**Strain along [11-20] under uniaxial stress as a handle on the transverse strain of Ti3Ga (P6_3/mmc)**

Using PBEsol in the unnamed plane-wave code, we vary the strain along [11-20] under uniaxial stress for Ti3Ga (P6_3/mmc) until its transverse strain comes to −0.26 %, within 0.05 %. We can run the calculations at -1.5, -0.75, +0.75 and +1.5 %, and at no other settings.

At −1.5 %, the first result is 0.48 %. Our value is too high. It is known that a crystal that is stretched in one direction usually shrinks across it. Following that, we try −0.75 % and obtain 0.26 %.

A straight line through the last two runs reaches the target at about +1.02 %. The nearest available setting is +0.75 %, which gives −0.27 %. The result lies within the tolerance, and the search is done after three runs.